Here we search 8 crystals of space group R-3 that contain selenium for a transverse speed of sound of 2.13 km/s within 0.04 km/s. We run PET-OMAD-S calculations in UPET, one candidate after the other. The table below lists the mean atomic mass of each candidate, which is already known.

```
candidate   mean atomic mass (u)
MgTiSe3                    61.82
La2ZnNiSe6                 87.57
Li2NbSbSe6                 70.24
MgSiSe3                    57.86
LiW6Se8                   116.12
Sb3Se8                     90.64
Mg6WSeO12                  30.03
LiBi6Se8                  126.17
```

Earlier results for crystals of space group R-3 that contain selenium suggest a trend: a higher mean atomic mass usually comes with a lower transverse speed of sound. The choice of candidates follows this trend.

The first candidate is Li2NbSbSe6, and its transverse speed of sound comes out as 1.83 km/s. To bring the result up, we pick a crystal with a lower mean atomic mass, namely MgSiSe3 at 57.86 u. The calculation gives 2.61 km/s. Drawing a straight line through the two latest results, we expect the target at a mean atomic mass of about 65.48 u. We take MgTiSe3, at 61.82 u, and obtain 2.33 km/s. After three runs, the search ends without a match. The results so far, together with the rule that guided the search, place the wanted crystal at a mean atomic mass between 61.82 u and 70.24 u, but none of the untried candidates falls in that range. The closest result was that of MgTiSe3, at 2.33 km/s.